We look for the biaxial strain in the (110) plane at which the density of BaCaTi2O6 (Fm-3m) equals 5.09 g/cm³, allowing a tolerance of 0.01 g/cm³. The answer comes from calculations with PBEsol in VASP. The runs were limited to 0, +1, +2 and +3 %, and any answer has to be chosen from among these settings.

The first run, at +2 %, gives 4.95 g/cm³.

The value so far is too low. Since stretching a crystal usually lowers its density, the next setting to try is +1 %, which gives 5.02 g/cm³.

A linear estimate from the last two results puts the target near 0.0 %. We run the closest available setting, 0 %, and obtain 5.09 g/cm³.

The value is within the tolerance, which completes the search after three runs.